**Target volume per atom for Zn2SnO4 (spinel): a search over share of Zn replaced by Mg**

The aim of this search is to find the share of Zn replaced by Mg at which the volume per atom of Zn2SnO4 (spinel) reaches 11.64 Å³, within 0.02 Å³. Each setting is checked by a calculation with PBE in the unnamed plane-wave code. Runs are possible only at the following settings: 0, 25, 50, 75 and 100 %.

The first run, at 0 %, gives 11.99 Å³. With the starting setting at the edge of what is available and its result above the target, the search can only proceed in one direction. It moves to 25 %, where the calculation returns 11.91 Å³. The direction of the last step was right but its size was too small, so 75 % is tried next and gives 11.74 Å³. Continuing in the same direction, which proved correct but insufficient, the run at 100 % yields 11.65 Å³. The result is within the tolerance, so the workflow accepts it and stops the search.